### Search over biaxial strain in the (0001) plane for a target birefringence of LaYO3 (P3m1)

The aim was to find the biaxial strain in the (0001) plane at which the birefringence of LaYO3 (P3m1) reached -0.014, within 0.001. Each run was a PBEsol calculation in VASP 6.6.1. The settings open to the runs were limited to 0, +1, +2 and +3 %.

The starting point was +1 %, where the value came out as -0.032. The value fell short of the target, and one run alone gave no direction. A run at +2 % followed and gave -0.023. The straight line through the two latest points met the target at about +3.0 %. At +3 %, the nearest available setting, the result was -0.014. The result matched the target of -0.014 within the tolerance, and no further runs were made.